We want the minimum optical phonon frequency of Os (hcp) to be 150.3 cm⁻¹, within 1.0 cm⁻¹, and vary the biaxial strain in the (11-20) plane to get there. The calculations use LDA in VASP. The available settings are 0, +1, +2 and +3 %. Runs at other values are not possible.

The first run, at 0 %, gives 168.8 cm⁻¹. Next run: +2 %, which gives 156.0 cm⁻¹. It was chosen because the first run used a setting at one end of the range and gave too high a value, so all remaining candidates lie on one side. The linear estimate from the last two runs is about +2.9 %. The nearest setting that can be used is +3 %. It gives 149.8 cm⁻¹. The result falls within the tolerance. No further runs are needed.